**A crystal with a given elastic constant C11 among crystals that contain phosphorus**

Among 10 crystals that contain phosphorus, we look for one with an elastic constant C11 of 107.45 GPa, to within 10.00 GPa. Candidates are calculated one after another with PET-OMAD-S in UPET 0.3.1. From earlier calculations, the candidates have the following mean nearest-neighbour distances:

```
candidate  structure  mean nearest-neighbour distance (Å)
K2Be2AsP       P-6m2                               2.5725
GaIn2Sb2P      I-4m2                               2.6169
Li2TaPO6        P4/m                               1.8732
Ag6SbPS6          R3                               2.3619
Al6SbAs4P       P3m1                               2.4562
CaRh2P2       I4/mmm                               2.4482
AlBPN            R3m                               1.7646
Ga5BP2N4        P3m1                               1.9231
GaInP2           R3m                               2.4045
KSnP        P6_3/mmc                               2.9825
```

Guide for the search: in earlier results for crystals that contain phosphorus, a larger mean nearest-neighbour distance mostly came with a lower elastic constant C11.

First comes CaRh2P2, whose elastic constant C11 is 225.39 GPa. The value exceeds the target. A crystal with a larger mean nearest-neighbour distance is next, KSnP with 2.9825 Å, and it gives 45.73 GPa. Too low, so we move to a smaller mean nearest-neighbour distance. For GaIn2Sb2P, with 2.6169 Å, the result is 89.43 GPa. From a straight line through the two latest results, the target lies at a mean nearest-neighbour distance of roughly 2.4661 Å. We take Al6SbAs4P, with 2.4562 Å, and obtain 110.78 GPa. This is the crystal sought. It was found after four runs.